Identification of a crystal of prescribed band gap among crystals that contain sulfur

The question is which of 12 crystals that contain sulfur has a band gap of 1.62 eV, within 0.10 eV. Candidates were calculated one after another with B3PW91 using PySCF 2.15.1. Prior to these calculations, the structures were relaxed with PBEsol.

The candidates are listed below together with their known mean atomic mass.

```
candidate            mean atomic mass (u)
Cd2TeS (P3m1)                       96.12
Rb2S (antifluorite)                 67.67
PbS (rock salt)                    119.63
SiPbS4 (I-4)                        60.59
HgS (zinc blende)                  116.33
Pb2SeS (C2/m)                      131.36
Rb2S (P6_3/mmc)                     67.67
Sn4TeSeS2 (Pm)                      93.19
CdHgS2 (P3m1)                       94.28
HfTiS4 (I-4)                        59.10
Cd3HgSeS3 (Pm)                      89.12
Cd4Te2SeS (Pm)                     101.98
```

Earlier results for crystals that contain sulfur show that those with a higher mean atomic mass mostly have a smaller band gap. This relation was used to guide the choice of candidates.

1. A value of 1.23 eV was obtained for the first candidate, Cd4Te2SeS.
2. This result is too low, so a candidate with a lower mean atomic mass was taken next: CdHgS2, with a mean atomic mass of 94.28 u. It gave 1.37 eV.
3. A straight line through the last two results places the target at a mean atomic mass of about 80.53 u. Of the remaining candidates, Cd3HgSeS3 comes nearest (89.12 u), and it gave 1.61 eV.

This crystal is thus the one that was looked for, and no further candidates were calculated.